At which biaxial strain in the (0001) plane does the mean nearest-neighbour distance of GaGe2SbTe5 (P3m1) reach 2.935 Å, within 0.001 Å? We answer this with rev-vdW-DF2 calculations in VASP 6.6.1. We can only run the calculation at the following settings: -0.5, 0, +0.5 and +1 %.

Our first calculation is at 0 %. It gives 2.929 Å. The current value is too low, and since stretching a crystal usually moves its atoms apart, we choose +1 % for the next run. It yields 2.940 Å. A linear estimate from the last two runs puts the target near +0.55 %. We run at +0.5 %, the closest available setting, and get 2.935 Å. This is close enough to 2.935 Å, so the search is complete after three runs.